## Worked example: a target minimum optical phonon frequency among crystals of space group P-3m1

Task: search 12 crystals of space group P-3m1 for a minimum optical phonon frequency of 83.97 cm⁻¹ within 5.00 cm⁻¹, running PET-OMat-S in UPET 0.3.1 for one candidate at a time.

Start from bulk modulus, known for each candidate from earlier calculations.

```
candidate	bulk modulus (GPa)
Ti4NbCrN6	254.2
K4PdPtC4	36.6
Cu5AuSn6	72.3
TaMoC2	295.2
In2CuAu	68.2
AlWN2	309.3
TiCrSe2	71.6
Mn3ZnTe4	39.0
Zr2WN3	273.9
VCrBi2	71.6
Mg4CdCoO6	143.1
NbAlWC	181.5
```

Use the trend found earlier for crystals of space group P-3m1: a higher bulk modulus mostly means a higher minimum optical phonon frequency.

The first candidate is VCrBi2, with a minimum optical phonon frequency of 92.56 cm⁻¹. The result is above the target, so we move to a lower bulk modulus and take In2CuAu, at 68.2 GPa. Result: 84.40 cm⁻¹. This crystal meets the tolerance and ends the search.